Finding the share of Ni replaced by Cu that gives Co3Ni5 (P2/m) a chosen maximum zone-centre vibration frequency

We look for the share of Ni replaced by Cu at which the maximum zone-centre vibration frequency of Co3Ni5 (P2/m) reaches 284.25 cm⁻¹ within 0.30 cm⁻¹, and answer this with SevenNet-l3i5 calculations in SevenNet 0.13.0. The available settings are 0, 20, 60, 80 and 100 %, and no others.

At 100 %, the first run yields 279.93 cm⁻¹. A first result below the target at the outermost setting leaves only one direction open. The search therefore turns to 60 % and finds 285.10 cm⁻¹. With the target between the values at 60 % and 100 %, we choose 80 % in between and get 283.57 cm⁻¹. Since 60 % and 80 % are adjacent settings whose results lie on either side of 284.25 cm⁻¹, and neither lies within the tolerance, the search stops here. It reports 80 % as the closest, with 283.57 cm⁻¹, and estimates from a straight line that the target corresponds to about 71 %.